For InP (zinc blende), the question is which biaxial strain in the (001) plane brings the minimum direct gap to 0.219 eV, within 0.006 eV. This is answered by calculations with PBEsol in Quantum ESPRESSO. The crystal structures had been relaxed with PBE before these calculations. Runs are limited to -1, -0.5, 0, +0.5 and +1 %, and no intermediate settings are available.

The initial calculation at 0 % yields 0.329 eV. As the result is too high and the direction of change is not yet known, a second calculation follows at +0.5 %. It yields 0.273 eV. A linear estimate from the last two results places the target near +0.98 %. We therefore run at +1 %, the closest available setting, and obtain 0.217 eV. This lies within the tolerance, and the search is complete after three runs in total.